### Tuning the mean nearest-neighbour distance of KLaSn2O6 (I-42m) by biaxial strain in the (001) plane

For KLaSn2O6 (I-42m), we seek the biaxial strain in the (001) plane at which the mean nearest-neighbour distance equals 2.1630 Å within 0.0009 Å, using PBEsol+D3 calculations in SIESTA 5.4.2. For reference, the available settings are -2.25, -1.5, -0.75 and 0 %, and no others.

We begin at 0 %, which gives 2.1749 Å. A value that is too high calls for a change of setting, and stretching a crystal usually moves its atoms apart. The next choice is −0.75 %, with a result of 2.1688 Å. From the last two runs, a linear estimate gives roughly −1.46 %. The next run is at −1.5 %, the nearest available setting, with a result of 2.1632 Å. This falls within the tolerance, so the search is complete.

All runs described so far appear in the following table, in the order they were carried out.

```
strain (%)	mean nearest-neighbour distance (Å)
0	2.1749
-0.75	2.1688
-1.5	2.1632
```